At which strain along [1-100] under uniaxial stress does the density of TaWTe2Se2 (P-6m2) come to 9.201 g/cm³, within 0.008 g/cm³? We answer this with rev-vdW-DF2 runs in VASP. The only settings we can calculate are -3, -2, -1 and 0 %.

Starting point 0 %. Result: 9.104 g/cm³. We know that stretching a crystal usually lowers its density. With the value too low, the next setting is -2 %, and it returns 9.206 g/cm³. That lies close enough to 9.201 g/cm³, and the search ends after two runs. Between the runs, interpolation places exactly 9.201 g/cm³ at roughly -1.90 %.